We want the mean nearest-neighbour distance of Na2WO4 (spinel) at 1.949 Å, within 0.001 Å, and need the strain along [111] under uniaxial stress that gets us there. Method: r2SCAN, program: the unnamed code. The available settings are limited to -4.5, -3, -1.5 and 0 %, and the answer must be sought among these.

Starting point 0 %, result 1.955 Å.

-3 % is the next setting to try, since the current value is too high and stretching a crystal usually moves its atoms apart. It comes out at 1.943 Å.

Going by a linear estimate, about -1.5 %. The nearest setting is -1.5 %, giving 1.949 Å.

Close enough to 1.949 Å, so we're done.

Below is the full list of runs described above, kept in run order.

```
strain (%)  mean nearest-neighbour distance (Å)
0                                         1.955
-3                                        1.943
-1.5                                      1.949
```